We want to know at which pressure the band gap of MgTiO3 (P4mm) comes to 4.537 eV, allowing a deviation of 0.050 eV. Calculations with HSEsol in VASP give the answer. The crystal structures were relaxed beforehand with LDA, a different method from the one used for these calculations. Calculations are available at 0, 5, 10 and 15 GPa and at no other settings.

As a starting point, we take 0 GPa. The result is 4.643 eV. The first run used a setting at one end of the range, and its value came out too high. Only settings on one side remain, so the next run uses 5 GPa. It gives 4.392 eV. The search ends without a match. Between 0 GPa and 5 GPa the result passes 4.537 eV, yet both values stay outside the tolerance. The best available choice is 0 GPa, which gives 4.643 eV. A linear estimate places the target at about 2.1 GPa.